This search looks for the biaxial strain in the (001) plane that gives NaCuS (P4/nmm) a minimum optical phonon frequency of 83.45 cm⁻¹, to within 0.90 cm⁻¹. Each run is a PBEsol calculation in VASP. The possible settings are 0, +1, +2 and +3 %. Values between them were not calculated.

The first run is made at 0 %. The result is 89.29 cm⁻¹.

A result that is too high at an extreme setting leaves settings on one side only. The search therefore continued with +2 %. This run gave 78.10 cm⁻¹.

A straight line through the last two runs reaches the target at about +1.0 %. The nearest available setting is +1 %. It gives 83.39 cm⁻¹.

This is close enough to the target. The search took three runs in all.